The aim is to find the biaxial strain in the (001) plane at which Al3SbAs2 (Imm2) has a volume per atom of 24.412 Å³, to within 0.050 Å³. Each run uses PBEsol in VASP. Results can be obtained at -2, -1, 0, +1 and +2 %, but not at intermediate settings.

At 0 %, the starting point, the result is 24.904 Å³.

The value so far is too high. Since stretching a crystal usually gives it more volume, the next setting is -1 %. It gives 24.654 Å³.

The last two runs, joined by a straight line, meet the target near -2.0 %. Of the available settings, -2 % is closest. It gives 24.394 Å³.

The search ends here, after three runs. The result is within the tolerance.